### Target volume per atom of Sc2AlGaIn2N6 (Pm) via control of biaxial strain in the (010) plane

Target: volume per atom of Sc2AlGaIn2N6 (Pm) equal to 10.72 Å³, tolerance 0.02 Å³. Variable: biaxial strain in the (010) plane. Method: PET-MAD-S 1.6. Program: UPET. Runs are available only at the following settings: -1, -0.5, 0, +0.5 and +1 %.

First run: setting 0 %, result 10.87 Å³. As stretching a crystal usually gives it more volume, a value that is too high indicates on which side to continue. The next run uses -0.5 % and yields 10.80 Å³.

Assuming a linear dependence between the last two runs gives -1.07 %. The closest setting available, -1 %, yields 10.72 Å³. The search is terminated: the tolerance is satisfied after three runs.

Summary of all runs, in the order carried out:

| strain (%) | volume per atom (Å³) |
|---|---|
| 0 | 10.87 |
| -0.5 | 10.80 |
| -1 | 10.72 |